A density of 7.87 g/cm³, within 0.20 g/cm³, is sought among 12 crystals that contain silicon. The density of each candidate is obtained separately from a PET-OMAD-S calculation in UPET. The mean atomic mass of every candidate is already known and is listed below.

| candidate | structure | mean atomic mass (u) |
|---|---|---|
| Nb2SiC | Pmc2_1 | 56 |
| WSi3O8 | Cmmm | 33 |
| LiSiNO | Pca2_1 | 16 |
| Ti2Si | Fd-3m | 41 |
| Hf2Si3GeN8 | Pm | 45 |
| Au2SiP2 | Cmcm | 97 |
| NiPdSiGe | Pmn2_1 | 66 |
| Co2NiSi6 | Cmmm | 38 |
| ZrTaSiGe | Pmm2 | 93 |
| Pt4Si3Ge | Cmc2_1 | 117 |
| SiPb | wurtzite | 118 |
| MoSiGe | P2_1/m | 66 |

Earlier results for crystals that contain silicon show that those with a higher mean atomic mass mostly have a higher density, and this guides the choice of candidates. The first candidate is ZrTaSiGe, with a calculated density of 9.03 g/cm³. Since the result lies above the target, the next candidate should have a lower mean atomic mass. The crystal NiPdSiGe, with 66 u, gives 7.94 g/cm³. The value is close enough to the target of 7.87 g/cm³, so the search ends with this crystal.